### Screening crystals that contain boron by minimum direct gap

The question was which of 11 crystals that contain boron has a minimum direct gap of 8.9 eV, within 0.3 eV. I calculated the minimum direct gap one candidate at a time with RPBE in SIESTA. Relaxation of the structures was done earlier, with PBEsol. The mean atomic mass was already known for every candidate, as listed below.

| candidate | structure | mean atomic mass (u) |
|---|---|---|
| Sc3BN4 | Pm | 25.2 |
| Al2InBN4 | Cm | 29.5 |
| AlGa2BP4 | Pm | 37.6 |
| BN | wurtzite | 12.4 |
| AlB3P2N2 | P3m1 | 18.7 |
| ScGa2B3N6 | Cm | 25.1 |
| Sr2MgB2O6 | C2/m | 28.8 |
| Ga3In2BN6 | P3m1 | 44.5 |
| BN | zinc blende | 12.4 |
| Sc2InBN4 | Cm | 33.9 |
| Ga2InBN4 | Cm | 40.1 |

Among crystals that contain boron, a higher mean atomic mass has mostly gone with a smaller minimum direct gap in earlier results. That steered which candidate I picked next.

First up was Al2InBN4, with a result of 2.0 eV. With the result too low, BN (zinc blende) came next because of its lower mean atomic mass (12.4 u). It gave 8.9 eV. This one fits, and the search ended after two runs.